At which strain along [110] under uniaxial stress does the volume per atom of YMg (CsCl type) come to 26.645 Å³, within 0.020 Å³? We answer this with PBEsol calculations in the unnamed plane-wave code. Calculations are available only at 0, +0.8, +1.6 and +2.4 %.

The first run, at 0 %, gives 26.537 Å³. It is known that stretching a crystal usually gives it more volume. As the result was too low, the search moved to +1.6 % and obtained 26.735 Å³. A straight line through the last two runs reaches the target at about +0.87 %. The nearest available setting, +0.8 %, gives 26.634 Å³. With this, the search for 26.645 Å³ is complete after three runs.